One of 10 crystals of space group P-43m that contain phosphorus is wanted whose transverse speed of sound is 3.54 km/s within 0.10 km/s. The transverse speed of sound comes from PBE runs in GPAW 26.7.0, one crystal per run.

The candidates and their volumes per atom, as obtained in earlier calculations:

```
candidate  volume per atom (Å³)
Al4AsP3                  21.554
Y4P2S3                   29.512
Al4PN3                   12.913
AlIn3P4                  24.829
NaSrIn3P4                28.285
Ga3BP4                   18.591
NaCaIn3P4                26.951
Al4As3P                  22.886
In4AsP3                  27.018
GaB3P4                   13.979
```

Among crystals of space group P-43m that contain phosphorus, a larger volume per atom has mostly gone with a lower transverse speed of sound in earlier results, and the search uses this.

AlIn3P4 comes first and gives 2.90 km/s. Since that is too low, Al4AsP3, with a smaller volume per atom of 21.554 Å³, is next. Result: 4.11 km/s. From the last two results, a linear estimate puts the target near a volume per atom of 23.097 Å³. The next candidate is therefore Al4As3P, with 22.886 Å³. It gives 3.54 km/s. This is the crystal that was looked for. Total: three runs.